Among 12 crystals of space group Cmc2_1 that contain oxygen, we look for one whose band gap is 3.6 eV, to within 0.2 eV. Each candidate is calculated separately with PBEsol, using GPAW 26.7.0.

Earlier calculations provide the mean nearest-neighbour distance of every candidate, which we collect here.

```
candidate	mean nearest-neighbour distance (Å)
Mg3Ti2O7	1.94
TaAlO4	1.84
NbAlO4	1.83
TaVO4	1.94
Zn2CdO3	2.00
Mg3Hf2O7	2.02
Al4CO4	1.81
B2O3	1.43
Si2As2O	1.95
GeSb2O5	1.89
ZnGeO2	1.91
MgGeO2	1.94
```

In earlier results for crystals of space group Cmc2_1 that contain oxygen, crystals whose mean nearest-neighbour distance is larger mostly have a band gap that is smaller. This gives us a reasonable order in which to try the candidates.

Our starting candidate is Mg3Ti2O7. Its band gap turns out to be 2.9 eV. We are below the target, and a crystal with a smaller mean nearest-neighbour distance comes next: GeSb2O5, at 1.89 Å. Its result is 2.2 eV. Against our rule of thumb, GeSb2O5 takes us away from the target. Other factors besides the mean nearest-neighbour distance must matter, and we proceed with the search. We are below the target, and a crystal with a smaller mean nearest-neighbour distance comes next: Al4CO4, at 1.81 Å. Its result is 3.7 eV. The result lies within the tolerance, which makes this the crystal sought. No further candidates need to be checked.